The task is to find the strain along [0001] under uniaxial stress at which Al3AsP2 (P3m1) has a uniaxial stress of −1.6 GPa, within 0.2 GPa. I use SevenNet-0 calculations in SevenNet 0.13.0 for it. Keep in mind that the setup allows -1.5, -0.75, +0.75 and +1.5 % and nothing else.

At +0.75 %, the first run comes out at 0.9 GPa. So far the value comes out too high. I choose −1.5 % next because more stretching needs more tensile stress, and it gives −1.7 GPa. This meets the target −1.6 GPa within the tolerance, so no further runs are needed. Interpolating between the runs, exactly −1.6 GPa would come at about −1.413 %.